Aim: among 8 crystals of space group Imm2, find one with a minimum optical phonon frequency of 108.3 cm⁻¹, within 4.0 cm⁻¹. Candidates are calculated one by one with LDA in VASP 6.6.1.

Earlier calculations already provide the bulk moduli of the candidates, shown here:

```
candidate  bulk modulus (GPa)
In2BAsP2                 85.4
TaNbAs2                 191.6
Si2Ge3Sn                 73.9
TaNbP2                  218.4
TaNbBi2                 132.2
TaNbN2                  366.5
MgZn2Se3                 63.6
ZnCdHgS3                 73.1
```

Since a higher bulk modulus has mostly meant a higher minimum optical phonon frequency for crystals of space group Imm2 in earlier results, the next candidate is picked by its bulk modulus. The search starts with TaNbP2, which gives 165.3 cm⁻¹. This is too high. The next candidate should have a lower bulk modulus. TaNbBi2, at 132.2 GPa, gives 83.4 cm⁻¹. A straight line through the last two results puts the target at a bulk modulus of about 158.4 GPa. Of those left, TaNbAs2 comes nearest (191.6 GPa) and gives 135.1 cm⁻¹. Search closed without a match. The results so far and the search rule place the wanted crystal at a bulk modulus between 132.2 GPa and 191.6 GPa, but none of the untried candidates falls in that range. The closest result was that of TaNbBi2, at 83.4 cm⁻¹.